For TiAlCu2 (Heusler), the question is which pressure brings the entropy at 298 K to 28.64 J/(K·mol of atoms), within 0.20 J/(K·mol of atoms). This is answered by calculations with PET-OMAD-S in UPET 0.3.1. Runs are limited to 0, 4, 8 and 16 GPa, and no intermediate settings are available.

A first calculation is made at 0 GPa and gives 31.07 J/(K·mol of atoms).
At the extreme setting used first, the value was too high. Settings on one side are therefore the only ones left, and 4 GPa was tried next. It gave 29.84 J/(K·mol of atoms).
A linear estimate from the last two results places the target near 7.9 GPa. We therefore run at 8 GPa, the closest available setting, and obtain 28.76 J/(K·mol of atoms).
The target value is thus reached within the tolerance, and the search ends at this point.

All runs mentioned in this section appear in the table that follows, arranged in the order of their execution.

| pressure (GPa) | entropy at 298 K (J/(K·mol of atoms)) |
|---|---|
| 0 | 31.07 |
| 4 | 29.84 |
| 8 | 28.76 |